For Te (P3_121), which biaxial strain in the (0001) plane gives a mean nearest-neighbour distance of 2.8851 Å within 0.0010 Å? Calculations with PBE in the unnamed code answer this. Results can be obtained only for -2, -1, 0, +1 and +2 %.

First run, at 0 %: 2.8895 Å. That is too high. One run does not show which way to go, so a second run is made at −1 %. It gives 2.8966 Å. By a straight line through the last two results, the target lies at about +0.6 %. Closest setting: +1 %. It gives 2.8824 Å. No setting meets the tolerance. The target 2.8851 Å lies between the results for 0 % and +1 %, two neighbouring settings. Neither is close enough. The nearest is +1 %, with 2.8824 Å. A straight line between the two results reaches the target at about +0.6 %.